Which of 8 crystals of space group I4/mmm comes to a Fermi velocity of 4.87 ×10⁵ m/s, within 0.30 ×10⁵ m/s, was determined through successive AM05 calculations in Quantum ESPRESSO, one candidate per run. The crystal structures used in these calculations had previously been relaxed with PBEsol.

Each candidate's mean atomic mass, which is known in advance, appears in the following table.

```
candidate,mean atomic mass (u)
Pt2Si,139.41
AgPd3,106.78
Au3Sn,177.41
RbI3,116.54
CuPd3,95.70
TaPd3,125.05
In3Sn,115.79
RbBr3,81.30
```

In earlier results for crystals of space group I4/mmm, the mean atomic mass and the Fermi velocity mostly rise together, and this relation guided which candidate came next.

A calculation for RbBr3, the first candidate, yields 3.17 ×10⁵ m/s. The value being too low, the search turns to AgPd3, which has a higher mean atomic mass (106.78 u). Its calculated value is 2.49 ×10⁵ m/s. The value for AgPd3 departs from the expected trend, and the mean atomic mass is therefore not all that counts. As the value is below the target, TaPd3 is chosen next for its higher mean atomic mass of 125.05 u, and it gives 5.37 ×10⁵ m/s. Drawing a straight line through the last two points suggests a mean atomic mass of roughly 121.88 u, and RbI3, at 116.54 u, is the closest candidate left. Its value is 4.86 ×10⁵ m/s. Its result meets the target of 4.87 ×10⁵ m/s within the tolerance, which identifies it as the crystal sought.